**Tuning the transverse strain of FeCoNiPt (Pmmm) by strain along [010] under uniaxial stress**

For FeCoNiPt (Pmmm), the strain along [010] under uniaxial stress is sought at which the transverse strain equals -0.36 % within 0.05 %. All runs use MACE-MPA-0 in MACE. Calculations are available only at the following settings: -1.5, -0.75, +0.75 and +1.5 %.

At -0.75 %, the starting point, the result is 0.27 %. Given that a crystal that is stretched in one direction usually shrinks across it, and that the present result is too high, the search continues with +0.75 %. The value there is -0.26 %.

The direction was right but the step too small. At +1.5 %, further on, the result is -0.50 %. Between +0.75 % and +1.5 %, which are neighbours among the available settings, the result passes through -0.36 %, yet neither run lands within the tolerance. The search ends with +0.75 % as the closest, at -0.26 %. Interpolating linearly gives about +1.06 %.